Which of 8 crystals of space group Cm that contain sulfur reaches a band gap of 1.4 eV, within 0.1 eV? We answer by computing candidates in turn with HSE06@PBE in GPAW. Before computing these properties, we relaxed each structure with PBEsol.

For guidance, the known mean atomic mass of each candidate appears below.

| candidate | mean atomic mass (u) |
|---|---|
| ZnCd2TeS2 | 80.32 |
| HgPb4SeS4 | 123.66 |
| ZnPb4SeS4 | 110.14 |
| Zn4Te3S | 84.55 |
| Zn4SeS3 | 54.58 |
| CdPb4SeS4 | 114.84 |
| BePb4SeS4 | 104.50 |
| Cd6TeSe4S | 95.83 |

In earlier results for crystals of space group Cm that contain sulfur, a higher mean atomic mass usually accompanies a smaller band gap. Candidates are chosen with this in mind.

We compute BePb4SeS4 first and obtain 1.2 eV.

This falls short of the target. The next candidate has a lower mean atomic mass. We choose Cd6TeSe4S, with 95.83 u, which yields 1.2 eV.

The value lies below the target, so we move to a lower mean atomic mass. Zn4Te3S has 84.55 u and gives 1.5 eV.

This crystal is therefore the one sought, and the search ends.